# Looking through point defects in crystals that contain bismuth for the right defect formation energy

Among 10 point defects in crystals that contain bismuth, I'm looking for one whose defect formation energy comes to 2.3 eV, within 0.1 eV. Method: PBE+D3(BJ) in VASP 6.6.1, one candidate per run.

Earlier calculations give the maximum shift of a host atom of every candidate, listed below.

```json
[
  {"candidate": "BiSb3Te4Se2", "crystal structure": "R3m", "defect": "Sb-on-Te antisite (site 1 of 4), cell of 30 atoms", "max. shift of a host atom (Å)": 0.12},
  {"candidate": "BiSbTe2S", "crystal structure": "R3m", "defect": "Sb-on-Bi antisite, cell of 35 atoms", "max. shift of a host atom (Å)": 0.08},
  {"candidate": "BiSb3Te5Se", "crystal structure": "R3m", "defect": "Bi-on-Sb antisite (site 3 of 3), cell of 30 atoms", "max. shift of a host atom (Å)": 0.07},
  {"candidate": "Bi3SbTe4Se2", "crystal structure": "R3m", "defect": "Se vacancy (site 1 of 2), cell of 29 atoms", "max. shift of a host atom (Å)": 0.15},
  {"candidate": "BiSCl", "crystal structure": "Pnma", "defect": "Bi interstitial, cell of 25 atoms", "max. shift of a host atom (Å)": 1.38},
  {"candidate": "PbBi4Te7", "crystal structure": "P-3m1", "defect": "Te vacancy (site 3 of 4), cell of 35 atoms", "max. shift of a host atom (Å)": 0.22},
  {"candidate": "BiSb3Se6", "crystal structure": "R3m", "defect": "Bi-on-Se antisite (site 6 of 6), cell of 30 atoms", "max. shift of a host atom (Å)": 0.13},
  {"candidate": "BiSbTe2Se", "crystal structure": "R3m", "defect": "Bi-on-Sb antisite, cell of 35 atoms", "max. shift of a host atom (Å)": 0.08},
  {"candidate": "PdBi2", "crystal structure": "I4/mmm", "defect": "Bi vacancy, cell of 26 atoms", "max. shift of a host atom (Å)": 0.22},
  {"candidate": "Bi4Se3", "crystal structure": "R-3m", "defect": "Se vacancy (3-fold site), cell of 27 atoms", "max. shift of a host atom (Å)": 0.18}
]
```

The choice leans on earlier results for point defects in crystals that contain bismuth, where a larger maximum shift of a host atom has mostly meant a higher defect formation energy.

Candidate 1 is the Sb-on-Bi antisite in BiSbTe2S, with a defect formation energy of 0.3 eV. That's too low, so next is a crystal with a larger maximum shift of a host atom: the Bi interstitial in BiSCl, at 1.38 Å. It gives 2.3 eV. That matches the target of 2.3 eV, and the search is done after two runs.